Here we have 12 crystals of two elements, and we want the one whose density is 5.46 g/cm³, within 0.30 g/cm³. We'll compute density candidate by candidate with SevenNet-l3i5 in SevenNet.

What we do know up front is the mean atomic mass of every candidate:

| candidate | structure | mean atomic mass (u) |
|---|---|---|
| CeS | rock salt | 86.1 |
| CuS | P6_3mc | 47.8 |
| CrN | rock salt | 33.0 |
| CoIr | WC type | 125.6 |
| AlCu7 | I4/mmm | 59.0 |
| MgTe | NiAs type | 76.0 |
| BeSe | zinc blende | 44.0 |
| YF3 | Fm-3m | 36.5 |
| PtGe2 | fluorite | 113.4 |
| BaCa5 | C2/m | 56.3 |
| Li3P | Fm-3m | 12.9 |
| NbP | P6_3/mmc | 61.9 |

So to pick the next candidate, we lean on what earlier results show for crystals of two elements: those with a higher mean atomic mass mostly have a higher density.

The first candidate is PtGe2, which gives 10.25 g/cm³. Too high. Next is NbP, whose mean atomic mass is lower at 61.9 u, and it gives 5.26 g/cm³. That matches the target of 5.46 g/cm³ within the tolerance, so this crystal is the one we wanted.